How the biaxial strain in the (11-20) plane sets the mean nearest-neighbour distance of ZrSi4GeN8 (R3m)

At what biaxial strain in the (11-20) plane does the mean nearest-neighbour distance of ZrSi4GeN8 (R3m) reach 1.880 Å, to within 0.001 Å? Calculations with GFN1-xTB in tblite answer the question. Any answer has to come from a short list, since runs are available at -1, 0, +1 and +2 % and nowhere in between.

We begin at 0 %, which yields 1.892 Å.

At this point the value is too high. It is well established that stretching a crystal usually moves its atoms apart, so -1 % is the sensible next step. It gives 1.880 Å.

That lies within the tolerance, and no further runs are needed.